For ZnBe2Al2Ni (Pm), the pressure giving a mean nearest-neighbour distance of 2.224 Å (within 0.003 Å) is determined by MACE-MPA-0 calculations in MACE 0.3.16. Results can be obtained for 0, 4, 8 and 12 GPa, but not for intermediate or other settings.

The first run, at 4 GPa, gives 2.247 Å. Because pressure usually brings the atoms closer together, a value that is too high points to the next setting, 8 GPa. It gives 2.225 Å. This lies within the tolerance, and the search is complete.